The question here is which of 11 crystals that contain scandium has a formation energy of −0.9054 eV/atom, within 0.1000 eV/atom. The formation energy is calculated with PBE in CP2K, for one candidate at a time.

The volume per atom of each candidate is already known from earlier calculations and is listed in the following table.

```
candidate    structure  volume per atom (Å³)
ScNbO4           P-4m2                  10.8
ScNbPb2O6        Fm-3m                  13.8
Li3Sc       Cu3Au type                  21.7
ScPb2BiO6        Fm-3m                  14.8
LaScTaNbO8         I-4                  12.8
YScB2O6            R-3                  11.2
Y2ScAlN4         P-42m                  15.3
ScIn2N3         Cmc2_1                  15.7
La2ScS3           Immm                  23.0
Sc2B2S5O            C2                  17.6
LaScAl2O6       P4/mmm                  10.4
```

Among crystals that contain scandium, a larger volume per atom has mostly gone together with a higher formation energy in earlier results. The search makes use of this tendency.

The search starts with ScPb2BiO6, and the result is −1.5389 eV/atom. Since the result falls short of the target, we turn to a larger volume per atom and take Sc2B2S5O, with 17.6 Å³, which gives −1.3751 eV/atom. As the last result is too low, we move to Li3Sc, whose volume per atom is larger at 21.7 Å³, and obtain 0.2617 eV/atom. Taken together, the results so far and the rule that guided the search place the wanted crystal at a volume per atom between 17.6 Å³ and 21.7 Å³. None of the candidates not yet computed falls within that interval, so the search ends here without a match. The closest result was that of Sc2B2S5O, at −1.3751 eV/atom.